To find a crystal with a density of 9.06 g/cm³ (tolerance 0.20 g/cm³) among 13 crystals of space group I4/mmm that contain palladium, we calculated candidates individually with PBE in SIESTA 5.4.2.

For every candidate, the mean atomic mass is available beforehand, as listed below.

```
candidate,mean atomic mass (u)
LaPd2As2,100
Ca2PdCl2O2,41
Na2PdH2,31
LaPd2Si2,82
SrPd2As2,90
CaPd2As2,81
SrPd2Sb2,109
Li2PdH4,18
LaPd2Ge2,99
BaPd2As2,100
CaPd2P2,63
AuPdSn,141
Li2PdH2,24
```

Earlier results for crystals of space group I4/mmm that contain palladium show that those with a higher mean atomic mass mostly have a higher density, and this trend guided the choice of candidates.

For CaPd2P2, the first candidate, the calculated density is 6.11 g/cm³. Next, SrPd2Sb2 was chosen for its higher mean atomic mass of 109 u, since the previous value was too low. It yields 7.33 g/cm³. The result falls short of the target. Moving to a higher mean atomic mass, we calculated AuPdSn (141 u) and obtained 11.88 g/cm³. With the results in hand and the search rule applied, the wanted crystal is expected to have a mean atomic mass between 109 u and 141 u. Among the candidates not yet tried, none lies in that range, and the search therefore ends here. The closest value was found for SrPd2Sb2, namely 7.33 g/cm³.